Setting the volume per atom of Y2C (R-3m) by biaxial strain in the (0001) plane

Which biaxial strain in the (0001) plane gives Y2C (R-3m) a volume per atom of 22.64 Å³? A deviation of up to 0.07 Å³ is accepted. The volume per atom is calculated with LDA in SIESTA. Only 0, +1.5, +3 and +4.5 % are open to calculation.

At 0 %, the result is 21.61 Å³. The value so far is too low. Since stretching a crystal usually gives it more volume, the next setting is +3 %. It gives 22.60 Å³. This meets the target, 22.64 Å³, within the tolerance. The search took two runs.